For CdCO3 (R-3c), we search for the biaxial strain in the (10-10) plane that brings the band gap to 2.81 eV, within 0.01 eV. Each run uses PBEsol in SIESTA 5.4.2. The crystal structures come from an earlier relaxation with r2SCAN. Only the settings -1.5, -0.75, 0, +0.75 and +1.5 % are available for a run, and the search stays within them.

The first run, at 0 %, gives 2.76 eV. This is too low, and a single run does not show which way to go. A second run at +1.5 % gives 2.63 eV. From a straight line through the last two points, the target lies at about -0.58 %. The nearest setting, -0.75 %, gives 2.78 eV. A straight line through the last two runs reaches the target at about -1.20 %. The nearest available setting is -1.5 %, and it gives 2.80 eV. This lies within the tolerance, so the search stops after four runs.